Biaxial strain in the (11-20) plane and the volume per atom of AlGaBiAs (R3m)

Using UPET 0.3.1 with PET-OMAD-S, runs for AlGaBiAs (R3m) at different values of biaxial strain in the (11-20) plane are made until the volume per atom comes within 0.03 Å³ of 27.08 Å³. We can run at -0.5, 0, +0.5 and +1 %, with nothing in between.

The search starts at 0 %, which gives 27.22 Å³. Current result is too high, and stretching a crystal usually gives it more volume. That points to -0.5 %, which comes out at 27.07 Å³. This meets the tolerance. Search finished.